## Matching a target band gap within a set of crystals of four elements

15 crystals of four elements are candidates. Goal: band gap 5.76 eV within 0.20 eV. The band gap of each is computed in turn with B3LYP in the unnamed code. The crystal structures were relaxed beforehand with PBEsol. The table lists the mean atomic mass of each candidate, known beforehand.

| candidate | structure | mean atomic mass (u) |
|---|---|---|
| Al2Ga2InN5 | R3m | 37.8 |
| Ba2CaTi3O9 | P4/mmm | 40.2 |
| Sc2AlGaN4 | Cm | 30.3 |
| Si3GeN4O2 | P1 | 24.5 |
| Li2BiSbO6 | R3 | 44.1 |
| SiGeN2O | P2_1 | 28.9 |
| Zr2SiGeO8 | Cmm2 | 34.3 |
| MgGaInO4 | R3m | 39.0 |
| GaInSbP | R3m | 84.3 |
| K4ZrCO6 | Imm2 | 29.6 |
| Ti2Pt2SiGe | P-4m2 | 97.8 |
| AlGaInSb3 | Imm2 | 96.1 |
| YScAlN3 | P3m1 | 33.8 |
| La2MnZnO6 | R-3 | 49.4 |
| La2MgMnO6 | R-3 | 45.3 |

Guide for the choice: in earlier results on crystals of four elements, those with a higher mean atomic mass mostly had a smaller band gap.

MgGaInO4 is calculated first: 4.05 eV. The value is too low. SiGeN2O, with a lower mean atomic mass of 28.9 u, comes next and gives 5.71 eV. This crystal satisfies the search for 5.76 eV. Total: two runs.